# Finding the biaxial strain in the (100) plane that gives NbWO4 (Cmmm) a chosen mean nearest-neighbour distance

We seek the biaxial strain in the (100) plane at which NbWO4 (Cmmm) has a mean nearest-neighbour distance of 1.9820 Å, to within 0.0010 Å, and we use PBE in CP2K 2026.2 to find it. The calculations cover only the settings -2.4, -1.6, -0.8 and 0 %.

The first run, at -2.4 %, gives 1.9731 Å.

The value so far is too low. Since stretching a crystal usually moves its atoms apart, the next run moves to -0.8 %, which gives 1.9896 Å.

Drawing a straight line through the last two results, we expect the target at about -1.54 %. The nearest setting we can use is -1.6 %, which yields 1.9818 Å.

The result is close enough to the target of 1.9820 Å, so no further run is needed.